Which of the crystals of space group P6_3/mmc has the wanted volume per atom

Target: volume per atom equal to 12.903 Å³ within 0.600 Å³, among 10 crystals of space group P6_3/mmc. Method PET-OMat-S, code UPET, one candidate per run.

The table lists the candidates and their mean atomic mass, which is known in advance.

| candidate | mean atomic mass (u) |
|---|---|
| InNiAg | 94 |
| GaAgO2 | 52 |
| CaIn2 | 90 |
| Hf3Ta2Si | 154 |
| Nb2AlC | 56 |
| TiC | 30 |
| Zr2TlC | 100 |
| Ti3AlC2 | 32 |
| SiSb | 75 |
| Zr2AlC | 55 |

Among crystals of space group P6_3/mmc, a higher mean atomic mass has mostly gone with a larger volume per atom in earlier results, so the search uses that. First candidate: TiC, with a volume per atom of 12.171 Å³. Too low, so next a crystal with a higher mean atomic mass: Ti3AlC2 (32 u), which gives 12.773 Å³. That is close enough to 12.903 Å³ to be within the tolerance, so this crystal is the one sought.